This search looks for the biaxial strain in the (0001) plane at which TaNbN2 (P-6m2) has a Fermi velocity of 4.350 ×10⁵ m/s, within 0.030 ×10⁵ m/s. Each run uses r2SCAN in VASP. The input structures had been relaxed with PBEsol. Runs are available only at -1.5, 0, +1.5 and +3 %.

Run one is at 0 % and gives 4.617 ×10⁵ m/s. The value is above the target. The direction is not yet known. A second run at +1.5 % gives 4.836 ×10⁵ m/s. The last two runs, joined by a straight line, point to about −1.8 %. The next run is at −1.5 %, the nearest setting. It gives 4.357 ×10⁵ m/s. This meets the target. At −1.5 %, the value is 4.357 ×10⁵ m/s.